# Setting the volume per atom of K2Te (antifluorite) by biaxial strain in the (001) plane

At what biaxial strain in the (001) plane does the volume per atom of K2Te (antifluorite) reach 40.536 Å³, within 0.100 Å³? We answer this with LDA calculations in SIESTA. The settings open to us are limited to -2, -1, 0, +1 and +2 %.

The run at 0 % comes out at 41.556 Å³. The value so far is too high. Since stretching a crystal usually gives it more volume, the next run uses -2 %, which gives 40.606 Å³. That meets the tolerance, and the search finishes after two runs.